TaPb2BiO6 (P4/mmm): the pressure for a given density

Wanted is the pressure at which the density of TaPb2BiO6 (P4/mmm) comes to 10.23 g/cm³, give or take 0.03 g/cm³. The answer comes from calculations with PBEsol in VASP 6.6.1. Results can be obtained at 0, 2, 4, 6 and 8 GPa only.

The first run, at 6 GPa, gives 10.38 g/cm³. So far the value is too high. It is known that pressure raises the density. This points to 2 GPa as the next setting. The result is 10.11 g/cm³.

By a straight line through the last two results, the target lies at about 3.8 GPa. The nearest setting available is 4 GPa. There the result is 10.25 g/cm³. This matches the target of 10.23 g/cm³ within the tolerance. The search stops here.